The question is at which thickness of a film with (100) faces the minimum direct gap of TiWO5 (Pmn2_1) reaches 2.392 eV, within 0.060 eV. Calculations with LDA in SIESTA answer it. Structures were not relaxed in this step. They had been relaxed beforehand with PBE. Runs are possible only at the following settings: 3.8, 5.7, 7.6 and 9.5 Å.

The search starts at 3.8 Å. The result is 2.553 eV.

The first run used a setting at one end of the range. Its result was too high. Only settings on one side now remain. The next run uses 5.7 Å. It gives 2.352 eV. This value is within the tolerance around the target of 2.392 eV. The search is complete after two runs.